Which of 12 crystals of space group Pm-3m has a bulk modulus of 85.2 GPa, within 7.0 GPa? The bulk modulus is calculated with PBEsol in the unnamed plane-wave code, one candidate at a time.

For each candidate, the volume per atom is already known from previous calculations. The table lists these values.

| candidate | volume per atom (Å³) |
|---|---|
| Sn3PbS4 | 24.159 |
| HfIn3N4 | 12.659 |
| Sc3ZrN4 | 11.272 |
| Cs3RbF4 | 25.461 |
| Ta3VC4 | 10.509 |
| Co3RuSi8 | 13.069 |
| Sc4O | 18.063 |
| Al8Co3Ni | 14.736 |
| Zr4AsN3 | 13.978 |
| MgSc3O | 17.527 |
| HoY3N4 | 14.199 |
| La3MgO | 25.677 |

Among crystals of space group Pm-3m, a larger volume per atom mostly goes with a lower bulk modulus, according to earlier results. The search uses this as a guide. For a start, Cs3RbF4 is taken. Its bulk modulus is 26.1 GPa. The value lies below the target, so the next candidate needs a smaller volume per atom. Sn3PbS4, with 24.159 Å³, gives 62.3 GPa. That is too low, so the next candidate has a smaller volume per atom: Sc4O, with 18.063 Å³. It gives 84.3 GPa. This crystal is the one that was looked for, and the search ends after three runs.